Which of 10 single layers has an ionisation energy of 5.053 eV, within 0.080 eV? To find out, the ionisation energy is calculated with PBE+D3 in SIESTA 5.4.2 for one candidate at a time. The table that follows lists the band gap of each candidate, taken from earlier calculations.

| candidate | band gap (eV) |
|---|---|
| AlP | 2.189 |
| MgCdBr4 | 3.593 |
| Sb2Te2Se | 0.907 |
| GaS | 2.586 |
| AlB3N4 | 4.371 |
| CaCdCl4 | 4.260 |
| LaBiS2O | 0.918 |
| InBiBr6 | 2.702 |
| SnO | 2.423 |
| ZnGa2S4 | 1.296 |

Among single layers, a larger band gap has mostly gone together with a higher ionisation energy in earlier results, and the search makes use of this.

The search starts with CaCdCl4. Its ionisation energy is 8.006 eV.

This is too high, so a crystal with a smaller band gap comes next: Sb2Te2Se, with 0.907 eV. It gives 5.032 eV.

Since this falls within the tolerance, the search is complete and this crystal is the answer.